We search 16 films that contain boron for a work function of 5.28 eV, within 0.07 eV. Each candidate is calculated in turn with PBEsol in VASP. The table below gives the mean nearest-neighbour distance of every candidate. These values come from earlier calculations.

| candidate | crystal structure | film | mean nearest-neighbour distance (Å) |
|---|---|---|---|
| Ta2Nb3B5(001) | – | 8 Å, Ta at the surface | 2.07 |
| Fe5B3P2(001) | – | 7 Å, P at the surface | 2.01 |
| PrNi2B2C(100) | I4/mmm | 7.2 Å | 1.83 |
| SrB6(110) | Pm-3m | 11.8 Å | 1.87 |
| NbSi2B(11-20) | R3m | 7.8 Å | 2.21 |
| MoB(001) | Cmcm | 6.1 Å | 2.02 |
| V3B2(100) | P4/mbm | 5.7 Å | 2.02 |
| YB2(11-20) | P6/mmm | 9.8 Å | 2.05 |
| OsB2(100) | Pmmn | 5.7 Å | 1.86 |
| LaCo2B2(100) | I4/mmm | 7.1 Å | 2.11 |
| WMoB4(11-20) | R3m | 9.0 Å | 1.90 |
| CaBAs(010) | C2/m | 7.1 Å | 2.26 |
| CrB4(110) | Immm | 7.3 Å | 1.77 |
| FeNiB(110) | Fmmm | 3.6 Å | 1.96 |
| RuB2(100) | Pmmn | 7.1 Å | 1.88 |
| TaB(001) | Cmcm | 6.3 Å | 2.05 |

Earlier results for films that contain boron show that those with a larger mean nearest-neighbour distance mostly have a smaller work function. This guides the choice of candidate. First comes YB2(11-20). Its result is 3.04 eV. This is too low. So a crystal with a smaller mean nearest-neighbour distance is next: CrB4(110), with a mean nearest-neighbour distance of 1.77 Å. It gives 5.30 eV. This crystal meets the target of 5.28 eV. No more candidates need testing.